**Screening germanium-doped crystals for a target maximum gap near the Fermi level**

Out of 10 germanium-doped crystals, I want one whose maximum gap near the Fermi level comes to 1.018 eV within 0.100 eV. The calculations use PBEsol in the unnamed plane-wave code, and I do them for one candidate at a time.

Earlier calculations give the distance to the site's neighbours for each candidate, as follows.

```
candidate  crystal structure                      defect  mean distance to neighbours (Å)
AlN                 wurtzite  Ge-doped, cell of 48 atoms                            2.281
Ga7InP8                I-4m2  Ge-doped, cell of 32 atoms                            2.426
Al2O3                   C2/m  Ge-doped, cell of 60 atoms                            1.886
B                       R-3m  Ge-doped, cell of 48 atoms                            2.011
Sc2AlGaN4                I-4  Ge-doped, cell of 32 atoms                            1.887
SiO2                    C2/c  Ge-doped, cell of 24 atoms                            1.736
AlSb             zinc blende  Ge-doped, cell of 54 atoms                            2.715
ZnSiP2                 I-42d  Ge-doped, cell of 32 atoms                            2.322
AlGaInSb3                 Cm  Ge-doped, cell of 36 atoms                            2.537
AlCuS2                 I-42d  Ge-doped, cell of 32 atoms                            2.409
```

Earlier results for germanium-doped crystals show that those with a larger distance to the site's neighbours mostly have a smaller maximum gap near the Fermi level. This relation guides the choice among the candidates. For Ge-doped ZnSiP2, the first candidate, I get 1.159 eV. The value lies above the target, which points to a larger distance to the site's neighbours. The next candidate is Ge-doped Ga7InP8, with 2.426 Å, and it yields 1.004 eV. This crystal meets the criterion, so I stopped after two runs.